Looking through films with (11-20) faces for a set value of ionisation energy

The question is which of 13 films with (11-20) faces has an ionisation energy of 5.8 eV, to within 0.1 eV. The ionisation energy is calculated for one candidate at a time with PBE in Quantum ESPRESSO. Earlier calculations give the following values of band gap for the candidates.

```
candidate	crystal structure	film	band gap (eV)
MnCdSe2(11-20)	R3m	4.3 Å	0.7
Ga2SbP(11-20)	P3m1	4.1 Å	1.6
Al2Ga3As5(11-20)	R3m	4.1 Å	1.7
AlIn2AsP2(11-20)	P3m1	6.2 Å	0.7
Ge2SnPb(11-20)	P3m1	4.5 Å	0.4
Li2TaSbO6(11-20)	R-3	7.8 Å	2.1
Zn5Te2Se2S(11-20)	R3m	4.1 Å	2.4
HfSiC2(11-20)	R3m	8.3 Å	0.7
ScGaIn2O6(11-20)	P-6m2	3.4 Å	2.1
ZnHgSe2(11-20)	P3m1	4.2 Å	1.9
SiGeSn2(11-20)	P3m1	4.3 Å, H-capped	2.2
InN(11-20)	wurtzite	5.3 Å	0.4
Zn2CdHgS4(11-20)	P3m1	6.0 Å	1.9
```

Among films with (11-20) faces, a larger band gap has mostly gone with a higher ionisation energy in earlier results. The search uses this as a guide.

The first candidate is InN(11-20), and its ionisation energy comes out as 5.2 eV. That is too low, so a crystal with a larger band gap is next: MnCdSe2(11-20), whose band gap is 0.7 eV. It gives 4.9 eV. The result for MnCdSe2(11-20) moved away from the target, against the rule of thumb, so band gap is not all that counts. The search goes on. As the result is below the target, the next candidate should have a larger band gap. Ga2SbP(11-20), at 1.6 eV, comes out at 5.3 eV. As the result is below the target, the next candidate should have a larger band gap. Li2TaSbO6(11-20), at 2.1 eV, comes out at 7.2 eV. Linear estimate from the last two results: a band gap of about 1.7 eV. The closest remaining candidate is Al2Ga3As5(11-20), at 1.7 eV, which gives 5.4 eV. Since that is too low, ZnHgSe2(11-20) is run next for its larger band gap (1.9 eV). It gives 5.8 eV. That is the one. Six runs in all.